## Screening crystals of space group R3m for a given Debye temperature

I looked for a crystal among 11 crystals of space group R3m with a Debye temperature of 195.57 K, within 10.00 K, calculating the Debye temperature for one candidate at a time with MACE-MPA-0 in MACE 0.3.16. Each candidate's mean atomic mass is known in advance, as shown in the table below.

```
candidate,mean atomic mass (u)
Cd2Pb3SeS4,105.36
HfCoSi2Ge2,73.14
ScTlTeSe,113.98
ScZnInO4,41.31
In5As2P2N,79.99
ScAlO3,23.99
HfTiWC2,86.84
GaTlP2,84.01
CoNi2Cu,59.97
HfWMoC2,96.46
ZrWSiC,78.79
```

Among crystals of space group R3m, a higher mean atomic mass has mostly gone with a lower Debye temperature in earlier results, and I chose candidates accordingly. The Debye temperature of HfTiWC2, the first candidate, is 413.72 K. To bring the result down, I turned to ScTlTeSe, which has a higher mean atomic mass of 113.98 u. Its result is 190.01 K. That is within the tolerance of the target, and I stopped the search at this crystal.